The pressure is varied until the band gap of GaN (wurtzite) lies within 0.020 eV of 2.079 eV. The band gap is obtained with PBEsol in Quantum ESPRESSO. Only the settings 0, 3, 6, 9 and 12 GPa are available for calculation.

At 0 GPa, the first run yields 1.895 eV.

At the starting setting, which lies at one end of the range, the value came out too low. All remaining candidates lie on one side of this setting. Of these, 6 GPa was run next. Its result is 2.088 eV. This result matches the target of 2.079 eV within the tolerance. The search ends here, after two runs.